The goal is the pressure that brings the minimum optical phonon frequency of AlCu2Au (Heusler) to 166.14 cm⁻¹, with a tolerance of 1.00 cm⁻¹. The runs use PET-OMat-S in UPET 0.3.1. We can run calculations only at 0, 2.5, 5 and 7.5 GPa.

A first run at 0 GPa returns 145.31 cm⁻¹. The opening run at the extreme setting falls short of the target. This leaves settings on one side only, and 5 GPa comes next, with a result of 159.62 cm⁻¹. A straight line through the last two runs reaches the target at about 7.3 GPa. The nearest available setting is 7.5 GPa, which gives 166.12 cm⁻¹. That is within the tolerance, which ends the search after three runs.